Finding the biaxial strain in the (001) plane that gives HfTa2C3 (Immm) a chosen density

The task is to find the biaxial strain in the (001) plane at which HfTa2C3 (Immm) has a density of 14.474 g/cm³, within 0.020 g/cm³. Calculations with LDA, run in the unnamed code, provide the answer. The available runs cover -1.5, -1, -0.5 and 0 % and nothing in between.

A first run at −1.5 % returns 14.695 g/cm³.

It is known that stretching a crystal usually lowers its density. With the current value too high, the search moves to −0.5 % and obtains 14.486 g/cm³. With the target reached within the tolerance, no further runs are needed. In total the search took two runs.